## Target mean nearest-neighbour distance of BaZr2PbO6 (P4/mmm): search over biaxial strain in the (001) plane

For BaZr2PbO6 (P4/mmm), the biaxial strain in the (001) plane is varied until the mean nearest-neighbour distance is 2.2382 Å within 0.0009 Å. All runs use LDA in SIESTA. The available settings are limited to -1, -0.5, 0, +0.5 and +1 %.

Starting at 0 % gives 2.2326 Å. The value so far is too low. Since stretching a crystal usually moves its atoms apart, the next run uses +0.5 %, which gives 2.2357 Å. A linear estimate through the last two results gives about +0.90 %. Nearest available is +1 %: 2.2385 Å. This meets the target within the tolerance. The search ends after three runs.

The runs, in the order in which they were carried out, are as follows.

| strain (%) | mean nearest-neighbour distance (Å) |
|---|---|
| 0 | 2.2326 |
| 0.5 | 2.2357 |
| 1 | 2.2385 |